# Matching the volume per atom of CaC2 (I4/mmm) to a target by changing the strain along [110] under uniaxial stress

We search for the strain along [110] under uniaxial stress that brings the volume per atom of CaC2 (I4/mmm) to 16.10 Å³ ± 0.04 Å³. All runs use r2SCAN in GPAW 26.7.0. Runs are possible only at -3, -1.5, 0, +1.5 and +3 %.

We start at 0 %. The result is 15.91 Å³. So far the value is too low. We know that stretching a crystal usually gives it more volume. The search therefore moves to +1.5 % and obtains 16.09 Å³. The target is met within the tolerance, and the search is complete.